At which biaxial strain in the (001) plane does the density of LaFePtGe2 (I-4m2) come to 9.47 g/cm³, within 0.02 g/cm³? Calculations with PBE in GPAW answer this. The data set covers -3, -1.5, 0, +1.5 and +3 % and no intermediate settings.

The first run, at -3 %, gives 9.52 g/cm³. So far the result is too high, and stretching a crystal usually lowers its density. This points to -1.5 % as the next setting. It gives 9.41 g/cm³. No setting meets the tolerance. The target of 9.47 g/cm³ lies between the results for -3 % and -1.5 %, which are neighbouring settings, but neither is close enough. The closer one is -3 %, with 9.52 g/cm³. A straight line between the two results reaches the target at about -2.3 %.